# Setting the strain normal to the plane of NbSeS (P-6m2) by biaxial strain in the (0001) plane

Task: find the biaxial strain in the (0001) plane at which the strain normal to the plane of NbSeS (P-6m2) reaches 0.49 %, within 0.07 %. Calculations use PBE+D3(BJ) in GPAW. The run grid is fixed at -1.5, -0.75, +0.75 and +1.5 %. Points between these settings cannot be run.

Start at +0.75 %. Result: -0.32 %. The value so far is too low. Since a crystal that is stretched in a plane usually gets thinner across it, the next setting is -0.75 %. It gives 0.31 %. A straight line through the last two runs reaches the target at about -1.18 %. The nearest available setting is -1.5 %. It gives 0.64 %. No setting meets the tolerance. The target 0.49 % lies between the results for -1.5 % and -0.75 %, two neighbouring settings. Neither is close enough. The nearest is -1.5 %, with 0.64 %. A straight line between the two results reaches the target at about -1.16 %.